We looked for the share of Mg replaced by Cd at which the band gap of MgZnO2 (R-3m) comes to 2.60 eV, allowing a tolerance of 0.10 eV. Each run used PBEsol in Quantum ESPRESSO. Calculations are available only at the following settings: 0, 25, 50, 75 and 100 %.

A first calculation at 75 % yields 0.21 eV. Too low so far, and one point is not enough to choose a direction. The second run, at 50 %, gives 0.54 eV.

The last step went the right way but not far enough, so the next run is at 25 %, further on. It gives 0.95 eV. The direction was right, but the step fell short. The next run, at 0 %, gives 2.59 eV. That is close enough to the target of 2.60 eV, and the search ends.

For reference, here are the runs from this entry in the order in which they were done.

\begin{tabular}{lr}
\hline
share replaced (\%) & band gap (eV) \\
\hline
75 & 0.21 \\
50 & 0.54 \\
25 & 0.95 \\
0 & 2.59 \\
\hline
\end{tabular}